The task: find, among 10 crystals that contain silver, a crystal whose shear modulus is 7.2 GPa, within 0.5 GPa. Each candidate gets its own GFN1-xTB calculation in tblite 0.8.0.

Earlier calculations give the volume per atom of each candidate:

```
candidate,volume per atom (Å³)
CdAg6Cl8 (Fm-3m),22.5
NaAg4I5 (C2/m),29.2
CuAg3Cl4 (R-3m),20.2
CuAg3Br2Cl2 (R-3m),21.8
CuAg3I4 (R-3m),27.7
Ag4Br3Cl (P-43m),30.6
AgW3S3 (P6_3/m),16.9
CuAg3Br4 (Pm-3m),23.9
NaAg3I4 (P-43m),36.9
Cu3AgBr4 (Pm-3m),21.4
```

Earlier results on crystals that contain silver point to a trend: where the volume per atom is larger, the shear modulus is mostly lower. This trend guides the choice.

First we calculate NaAg4I5, which gives a shear modulus of 15.5 GPa. We need a lower value, so we choose NaAg3I4, with a larger volume per atom of 36.9 Å³. Its result is 6.9 GPa. This is the crystal we are looking for, so the search stops here.